Protocol: finding a chosen formation energy within a set of crystals of space group I-4m2

Target: a formation energy of 0.4301 eV/atom, within 0.1000 eV/atom, among 14 crystals of space group I-4m2. Method: vdW-DF-cx in SIESTA 5.4.2, one candidate per run.

The volume per atom of each candidate is known from earlier calculations and is listed in the table below.

```
candidate,volume per atom (Å³)
HfBN2Cl,13.4
Y2AsPS8,24.0
Y2AsPO8,12.6
Si3Ge2C,17.5
Mg2Cd3O5,14.6
Y2H2C,21.2
TiBN2Cl,12.0
ZrBN2Cl,13.7
GeBiSbS4,24.0
Mg2Co3O5,11.4
Ge2Sn3C,24.8
Y2AsPSe8,28.6
Al3SbAs2,25.5
Mg2Zn3O5,12.1
```

A guide for the search comes from earlier results for crystals of space group I-4m2. Within this group, a larger volume per atom mostly goes with a higher formation energy.

Candidate 1 is Y2H2C, giving -0.2385 eV/atom.

The value is too low, so the search turns to a larger volume per atom: Ge2Sn3C, at 24.8 Å³, gives 0.4756 eV/atom.

This crystal is the one that was looked for, so the search ends here.